Among 11 films with (010) faces, a crystal with an ionisation energy of 3.592 eV, within 0.200 eV, is sought. Each candidate is calculated in turn with BLYP using SIESTA 5.4.2. The calculations used structures previously relaxed with PBEsol.

The band gap of each candidate is known from earlier calculations and is listed below.

\begin{tabular}{lrrr}
\hline
candidate & crystal structure & film & band gap (eV) \\
\hline
ZrTiPb2O6(010) & Amm2 & 12.0 Å & 2.49 \\
ZrHfO4(010) & Pmmn & 7.1 Å & 3.48 \\
Sc3AlN4(010) & C2/m & 7.7 Å & 0.60 \\
Na2MnCl4(010) & Pbam & 5.9 Å & 1.75 \\
Ga3SbAs2(010) & Cc & 7.1 Å & 0.93 \\
TaNO(010) & P2\_1/c & 5.0 Å & 0.73 \\
Ta2WMoN4(010) & Cm & 6.1 Å & 0.18 \\
GeSnO4(010) & Cmmm & 13.1 Å & 0.85 \\
YTaO4(010) & P2/c & 16.3 Å & 4.09 \\
Sc2AlInN4(010) & Cm & 7.8 Å & 0.49 \\
ScAlN2(010) & C2/m & 6.0 Å & 1.39 \\
\hline
\end{tabular}

Earlier results for films with (010) faces show that a larger band gap mostly comes with a higher ionisation energy. This trend guides the choice of candidates. The first candidate is Ga3SbAs2(010), with a calculated ionisation energy of 4.388 eV. With the result too high, the search turns to a smaller band gap. Ta2WMoN4(010), with 0.18 eV, gives 3.375 eV. Linear estimation from the last two results places the target near a band gap of 0.34 eV. The closest remaining candidate is Sc2AlInN4(010), at 0.49 eV, which gives 3.501 eV. This crystal therefore meets the criterion, and the search stops after three runs.